## Searching films that contain tin for a crystal of given ionisation energy

Goal: find, among 10 films that contain tin, one with an ionisation energy of 5.3 eV (±0.2 eV). Each candidate is calculated in turn with PBE0@PBE in GPAW. Relaxation was done separately, with r2SCAN.

Here are the candidates with their band gap, taken from earlier calculations:

| candidate | crystal structure | film | band gap (eV) |
|---|---|---|---|
| SnO2(001) | P4_2/mnm | 4.8 Å | 2.8 |
| Cd2Sn3O8(100) | C2/m | 10.6 Å | 4.0 |
| GeSnSeS(11-20) | R3m | 8.0 Å | 2.1 |
| Sn2Pb3S5(010) | C2/m | 5.8 Å | 3.0 |
| Si3Sn(110) | C2/m | 7.7 Å, H-capped | 2.9 |
| HfSnO4(110) | I4_1md | 7.3 Å | 4.8 |
| SnSiO4(100) | P-42_1m | 4.5 Å | 5.3 |
| Mg3SnPb2Se6(010) | C2/m | 12.4 Å | 2.0 |
| SnC(110) | zinc blende | 3.6 Å, H-capped | 4.6 |
| Rb2SnBr6(111) | Fm-3m | 6.1 Å | 3.6 |

Earlier results for films that contain tin show that a larger band gap mostly goes with a higher ionisation energy, which guides the choice here.

First candidate SnC(110), result 5.9 eV.

Since the value is too high, the next candidate is Cd2Sn3O8(100), whose band gap is smaller (4.0 eV). Result: 8.0 eV.

That went against the rule of thumb: Cd2Sn3O8(100) is further from the target, so more than the band gap matters. Since the value is too high, the next candidate is GeSnSeS(11-20), whose band gap is smaller (2.1 eV). Result: 5.4 eV.

This crystal fits, so the search stops.